### Identifying a crystal with the required defect formation energy from among point defects in crystals that contain tellurium

Which of 11 point defects in crystals that contain tellurium has a defect formation energy of 0.643 eV, within 0.090 eV? Candidates are calculated one by one, using PBE in GPAW.

Previous calculations provide the maximum shift of a host atom for each candidate, as follows.

| candidate | crystal structure | defect | max. shift of a host atom (Å) |
|---|---|---|---|
| Cd4Te2SeS | R3m | S-on-Se antisite, cell of 32 atoms | 0.1 |
| Al2In2Te3Se3 | – | Te-on-Se antisite (next to 1 Al and 2 In), sheet, cell of 20 atoms | 0.2 |
| Ti5Te4 | I4/m | Te-on-Ti antisite (12-fold site), cell of 27 atoms | 0.5 |
| Zn5TeC2 | P-62m | Zn vacancy (site 2 of 2), −2% biaxial strain in the (0001) plane, cell of 23 atoms | 0.3 |
| Cd4Hg2Te5S | P3m1 | Hg-on-Te antisite (site 4 of 5), cell of 36 atoms | 0.2 |
| MgCd3Te4 | P3m1 | Te vacancy (site 1 of 4), cell of 31 atoms | 1.4 |
| Zn2TeSe | P3m1 | Zn vacancy (site 5 of 6), cell of 35 atoms | 0.2 |
| Li2AlGaTe4 | I-4 | Al vacancy, cell of 31 atoms | 2.7 |
| SnPbTeSe | R3m | Pb vacancy, cell of 27 atoms | 0.2 |
| SnBiSbTe4 | – | Sn vacancy, sheet, cell of 27 atoms | 0.4 |
| MoTeS | – | Te-on-S antisite, sheet, cell of 36 atoms | 0.1 |

Earlier results for point defects in crystals that contain tellurium show that those with a larger maximum shift of a host atom mostly have a higher defect formation energy. This guides the choice of candidates. The Zn vacancy in Zn5TeC2 was calculated first and gives 1.834 eV. Being too high, this points towards a smaller maximum shift of a host atom. The candidate the S-on-Se antisite in Cd4Te2SeS, with a maximum shift of a host atom of 0.1 Å, gives 0.045 eV. The value falls short of the target. We therefore moved to the Te-on-Se antisite in Al2In2Te3Se3, whose maximum shift of a host atom is larger at 0.2 Å, and obtained 0.603 eV. The result lies within tolerance of the target of 0.643 eV, so the search closes with this crystal.